Selecting one of the crystals that contain silicon by its Debye temperature

Our task is to find, among 12 crystals that contain silicon, a crystal whose Debye temperature equals 419 K within 20 K. Calculations with r2SCAN in GPAW are carried out for one candidate at a time. The known values of the mean atomic mass for the candidates are given in the following table.

| candidate | structure | mean atomic mass (u) |
|---|---|---|
| Si2SnC3 | P6_3mc | 35.15 |
| ZnSiSbAs | I2_12_12_1 | 72.54 |
| SiGe | zinc blende | 50.36 |
| Mg4SiGe | P4/mmm | 32.99 |
| LiIr2Si | Heusler | 104.87 |
| NiSi2 | fluorite | 38.29 |
| GeSiC2 | P3m1 | 31.18 |
| Si3Ge | Cmcm | 39.22 |
| Si2GeSn | P-4m2 | 61.88 |
| Si3Ge | P3m1 | 39.22 |
| SiSn | P-6m2 | 73.40 |
| Li2ZnSiS4 | I-4 | 29.45 |

Among crystals that contain silicon, a higher mean atomic mass has mostly gone together with a lower Debye temperature in earlier results. We use this tendency to choose among the candidates.

1. The search starts at Si2SnC3, whose calculated Debye temperature is 782 K.
2. This is too high, so a crystal with a higher mean atomic mass is taken next: SiSn, with a mean atomic mass of 73.40 u. It gives 334 K.
3. Joining the last two results by a straight line, we expect the target at a mean atomic mass of roughly 66.14 u. Among the candidates left, Si2GeSn (61.88 u) is nearest, and its result is 393 K.
4. A straight line through the last two results puts the target at a mean atomic mass of about 56.80 u. Of the remaining candidates, SiGe comes nearest (50.36 u), and it gives 475 K.

Consider what the calculations have established. By the guiding rule and the values already obtained, the sought crystal ought to have a mean atomic mass lying between 50.36 u and 61.88 u. Among the candidates not yet examined, none does. The search therefore finds no crystal, and the nearest result remains 393 K for Si2GeSn.